Protocol: the pressure needed for a target band gap of Mg2Cd4Te3Se3 (P3m1)

I want to find the pressure at which Mg2Cd4Te3Se3 (P3m1) has a band gap of 0.81 eV, within 0.01 eV. For this, I run RPBE+D3 calculations in GPAW. Before these calculations, I had relaxed the crystal structures with PBEsol. I can run the calculations only at the following settings: 0, 1.5, 3 and 6 GPa.

I begin with a run at 3 GPa and obtain 0.85 eV. Too high so far. Since a single point does not tell me the direction, I run at 1.5 GPa as well and obtain 0.81 eV. That meets the target of 0.81 eV within the tolerance, and the search ends after two runs.